### Which of the crystals of space group I-4m2 has the wanted estimated Vickers hardness

Using PET-OMat-S in UPET 0.3.1, we calculate the estimated Vickers hardness of 12 crystals of space group I-4m2 one by one until one reaches 7.9 GPa, within 0.2 GPa. Values of the mean nearest-neighbour distance for all candidates, known from earlier calculations, are given here.

```
candidate   mean nearest-neighbour distance (Å)
Al3As2N                                   2.231
Ga3In5Sb8                                 2.763
AlGa2P2N                                  2.215
AlIn2As3                                  2.587
Ga3SbAs2                                  2.541
In2BSb2As                                 2.533
AlIn2N3                                   2.055
Al3As2P                                   2.439
Al5Sb3As2                                 2.587
AlIn2P3                                   2.485
GaIn2Sb2As                                2.707
AlIn2Sb3                                  2.792
```

Earlier data on crystals of space group I-4m2 show a tendency that helps here. Those with a larger mean nearest-neighbour distance mostly have a lower estimated Vickers hardness, and the next candidate is chosen accordingly. For Ga3SbAs2, the first candidate, the calculated estimated Vickers hardness is 5.0 GPa. Since the result lies below the target, we turn to a crystal with a smaller mean nearest-neighbour distance. This is Al3As2N, at 2.231 Å, and it gives 8.3 GPa. That is too high, so the next candidate has a larger mean nearest-neighbour distance: Al3As2P, with 2.439 Å. It gives 6.3 GPa. No crystal was found. Taken together, the computed values and the search rule indicate that the wanted mean nearest-neighbour distance lies between 2.231 Å and 2.439 Å. None of the candidates not yet computed falls there. Of the crystals computed, Al3As2N came closest, with 8.3 GPa.